Which of 10 crystals that contain tin has a density of 5.737 g/cm³, within 0.300 g/cm³? I calculated the density with PBEsol in VASP 6.6.1, one candidate at a time.

Below, each candidate is listed with its known mean atomic mass.

```
candidate,structure,mean atomic mass (u)
Sr3Zr3Sn2C2,P-4m2,79.80
Sn2OF2,P4_2/nmc,58.28
Hf2CoCuSn2,P3m1,119.48
SrCaSn2Se6,P4/mmm,83.89
Si14GeSn,Cm,36.53
AgAuPdSn,P3m1,132.49
Y2Re4GeSnC2,Amm2,113.80
Sc2SnSe4,I-4m2,74.93
FeNi6Sn,P4/mmm,65.84
TaSnPb2O6,Fm-3m,81.01
```

Among crystals that contain tin, earlier results show that those with a higher mean atomic mass mostly have a higher density. I used this to guide the choice. A first run for Sc2SnSe4 gives 5.071 g/cm³. That is too low, so I turned next to a crystal with a higher mean atomic mass: TaSnPb2O6, whose mean atomic mass is 81.01 u. It gives 9.912 g/cm³. A straight line through the last two results puts the target at a mean atomic mass of about 75.77 u. Of the remaining candidates, Sr3Zr3Sn2C2 comes closest (79.80 u), and it gives 5.827 g/cm³. So this is the crystal that the search was meant to find, reached after three runs.